### Bi2Te3 (R-3m): share of Te replaced by Se needed for a given maximum zone-centre vibration frequency

Goal: find the share of Te replaced by Se at which the maximum zone-centre vibration frequency of Bi2Te3 (R-3m) reaches 170.8 cm⁻¹, within 2.0 cm⁻¹. Calculated with r2SCAN+D3(BJ) in the unnamed plane-wave code. Settings are limited to 0, 33.3, 66.7, 83.3 and 100 %. Other values cannot be run.

First calculation at 0 % gives 146.0 cm⁻¹. The first run used the setting at one end of the range. Its value was too low. Only settings on one side are left, so 66.7 % is next. It gives 171.2 cm⁻¹. Close enough to 170.8 cm⁻¹. Search done after two runs.